We have 11 crystals that contain selenium. We want one with an effective electron mass of 0.34 mₑ, give or take 0.01 mₑ. Each candidate is calculated separately with r2SCAN in VASP. The structures used here were not relaxed with the same method. They were relaxed beforehand with PBE.

Here is a table of the minimum direct gap for all candidates. The values come from earlier calculations.

| candidate | structure | minimum direct gap (eV) |
|---|---|---|
| ZnCdSe2 | P3m1 | 1.15 |
| In2SeS | Pmn2_1 | 1.85 |
| Zn5SeS4 | R3m | 2.00 |
| Sn2Pb3Te3Se2 | I4mm | 0.36 |
| GaInTl2Se4 | I-42m | 1.04 |
| YTlSeS | R3m | 2.74 |
| Mg3Cd3SeS5 | P3m1 | 2.11 |
| MgCd5Se3S3 | P3m1 | 1.29 |
| Zn2Cd3SeS4 | R3m | 1.06 |
| Cd3Hg2SeS4 | R3m | 0.35 |
| Cd4Te2SeS | Pm | 0.55 |

Earlier work on crystals that contain selenium gives us a hint. If the minimum direct gap is larger, the effective electron mass is mostly larger as well. We follow this hint when choosing.

The first candidate is YTlSeS. Its effective electron mass comes out as 1.12 mₑ. This result is too high. So we pick a crystal with a smaller minimum direct gap. We choose Cd4Te2SeS, whose minimum direct gap is 0.55 eV. It gives 0.10 mₑ. A linear estimate from the last two results places the target near a minimum direct gap of 1.07 eV. The closest remaining candidate is Zn2Cd3SeS4, at 1.06 eV, giving 0.15 mₑ. This result is too low. So we pick a crystal with a larger minimum direct gap. We choose MgCd5Se3S3, whose minimum direct gap is 1.29 eV. It gives 0.14 mₑ. The result for MgCd5Se3S3 moved away from the target. This goes against the rule of thumb. So the minimum direct gap is not all that counts. We continue the search. To bring the value up, we go to a larger minimum direct gap. The candidate In2SeS, at 1.85 eV, gives 0.35 mₑ. Here we have found the crystal we were looking for. No more candidates need checking.